At which biaxial strain in the (0001) plane does the Fermi velocity of ZrCrCN (R3m) come to 2.781 ×10⁵ m/s, within a tolerance of 0.010 ×10⁵ m/s? This is established through calculations with PBEsol using Quantum ESPRESSO. Results can be obtained at -1.5, -1, -0.5 and 0 %, and at no other settings.

A first calculation is carried out at -1 % and returns 2.857 ×10⁵ m/s. The result lies above the target. Since one run alone does not show which way to go, a further calculation follows at 0 %. It yields 2.986 ×10⁵ m/s. A straight line fitted to the last two values meets the target at approximately -1.59 %. The run at -1.5 %, the setting closest to this estimate, returns 2.782 ×10⁵ m/s. This agrees with the target within the tolerance, so no further calculation is required.